The search covered 11 crystals of the Cu3Au type, and the aim was a maximum zone-centre phonon frequency without LO shift of 224.0 cm⁻¹, within 4.0 cm⁻¹. The maximum zone-centre phonon frequency without LO shift was obtained for each candidate in turn with SevenNet-0 in SevenNet 0.13.0.

The table below lists the volume per atom of the candidates, taken from earlier calculations.

| candidate | volume per atom (Å³) |
|---|---|
| Fe3Pd | 13.002 |
| TaHg3 | 20.788 |
| Ni3Sb | 12.909 |
| CrRh3 | 13.821 |
| ThRh3 | 17.737 |
| Co3W | 11.683 |
| TaIr3 | 15.155 |
| TaCo3 | 12.066 |
| ThPt3 | 19.073 |
| TaRh3 | 14.878 |
| GaCu3 | 12.529 |

Previous results had indicated that, among crystals of the Cu3Au type, a larger volume per atom usually meant a lower maximum zone-centre phonon frequency without LO shift, and candidates were chosen with this in view.

The first candidate was TaIr3, whose maximum zone-centre phonon frequency without LO shift came out at 107.2 cm⁻¹.

As the value was below the target, Co3W was calculated next, having a smaller volume per atom, 11.683 Å³. It gave 222.6 cm⁻¹.

This crystal matched the target, and the search was complete after two runs.